### Finding the share of Hf replaced by Zr that gives Hf3Te2Se2S2 (C2) a chosen lattice parameter c

At which share of Hf replaced by Zr does the lattice parameter c of Hf3Te2Se2S2 (C2) reach 6.483 Å, within 0.003 Å? This section answers the question with r2SCAN+D3(BJ) calculations in the unnamed code. The set of allowed settings is limited to 0, 33.3, 66.7 and 100 %.

The search begins with a run at 66.7 %, which gives 6.508 Å. That is too high. To find out which way to move, a second run at 33.3 % is needed. It gives 6.523 Å. The value moved in the wrong direction, so we try 100 %, on the opposite side. It gives 6.484 Å. With this result close enough to 6.483 Å, the search ends after three runs.